Finding the pressure at which InAgPBr (P2/m) reaches a target lattice parameter a

The goal is a lattice parameter a of 6.7654 Å for InAgPBr (P2/m), within 0.0090 Å, by adjusting the pressure. The runs below were done with PBEsol in the unnamed code. The set of settings is fixed at 0, 1.5, 3 and 6 GPa, and runs outside that set are not possible.

A first run at 0 GPa comes out at 6.8777 Å.

So far the result is too high, and because pressure usually shortens the lattice parameters, the search moves to 1.5 GPa. That run gives 6.8191 Å.

The linear estimate from the last two runs is about 2.9 GPa. The nearest setting I can use is 3 GPa, and it gives 6.7707 Å.

That counts as a match for the target, and the search is finished after three runs.